This section searches 9 crystals that contain ruthenium for one whose maximum zone-centre phonon frequency without LO shift is 163 cm⁻¹, within 10 cm⁻¹. Each candidate is calculated in turn with SevenNet-l3i5 in SevenNet.

Earlier calculations provide the mean nearest-neighbour distance for every candidate, as listed in the table.

```json
[
  {"candidate": "Sr2TaRuO6", "structure": "P4/mmm", "mean nearest-neighbour distance (Å)": 2.1362},
  {"candidate": "ZrRuPb2O6", "structure": "I4mm", "mean nearest-neighbour distance (Å)": 2.1653},
  {"candidate": "TaNb2Ru2W", "structure": "P4mm", "mean nearest-neighbour distance (Å)": 2.7458},
  {"candidate": "AgRu3Si2", "structure": "P6/mmm", "mean nearest-neighbour distance (Å)": 2.5350},
  {"candidate": "Sc2RuBiO6", "structure": "R3", "mean nearest-neighbour distance (Å)": 2.0902},
  {"candidate": "Al2RuBiO6", "structure": "R3", "mean nearest-neighbour distance (Å)": 1.9524},
  {"candidate": "Al8CoRh2IrRu4", "structure": "Cmmm", "mean nearest-neighbour distance (Å)": 2.5827},
  {"candidate": "SrCaRu2O6", "structure": "I-42m", "mean nearest-neighbour distance (Å)": 2.1038},
  {"candidate": "CaRuTeO2", "structure": "P4/mmm", "mean nearest-neighbour distance (Å)": 2.3401}
]
```

Since earlier results for crystals that contain ruthenium show that those with a larger mean nearest-neighbour distance mostly have a lower maximum zone-centre phonon frequency without LO shift, the mean nearest-neighbour distance of each candidate offered a guide to where its maximum zone-centre phonon frequency without LO shift would lie.

For the first candidate, Sr2TaRuO6, the calculated maximum zone-centre phonon frequency without LO shift is 740 cm⁻¹. This is above the target, and TaNb2Ru2W is chosen next for its larger mean nearest-neighbour distance of 2.7458 Å. It yields 168 cm⁻¹. With this, the search has found the crystal it was looking for after two runs.